# Shear strain between [11-20] and [1-100] and the mean nearest-neighbour distance of V2WSe4S2 (P3m1)

This section determines, by rev-vdW-DF2 calculations in VASP, the shear strain between [11-20] and [1-100] for which the mean nearest-neighbour distance of V2WSe4S2 (P3m1) is 2.453 Å, within 0.001 Å. The admissible settings for a run are limited to 0, +1.5, +3 and +4.5 %.

At +4.5 %, the first run yields 2.448 Å.

The value from the first run was too low, and that run already used an extreme setting. So the search can only go one way. +3 % comes next and gives 2.453 Å. As this is within the tolerance of the target value, no further runs were made. The search required two runs.